Biaxial strain in the (001) plane required for a given product of resistivity and mean free path in Zr2Ag (I4/mmm)

The search determines the biaxial strain in the (001) plane at which the product of resistivity and mean free path of Zr2Ag (I4/mmm) reaches 15.538 ×10⁻¹⁶ Ω m² to within 0.200 ×10⁻¹⁶ Ω m², using PBEsol calculations in Quantum ESPRESSO 7.5. The runs are restricted to -0.75, 0, +0.75 and +1.5 %.

A first calculation at +1.5 % yields 16.148 ×10⁻¹⁶ Ω m².

Since the result at the extreme setting was already too high, the search continues on the one remaining side with 0 %, which gives 14.188 ×10⁻¹⁶ Ω m².

A straight line through the last two runs reaches the target at about +1.03 %, and the nearest available setting, +0.75 %, gives 15.192 ×10⁻¹⁶ Ω m².

Between the neighbouring settings +0.75 % and +1.5 %, the result passes 15.538 ×10⁻¹⁶ Ω m², but neither setting comes within the tolerance. +0.75 % comes closest, with 15.192 ×10⁻¹⁶ Ω m². A linear estimate puts the target at about +1.02 %.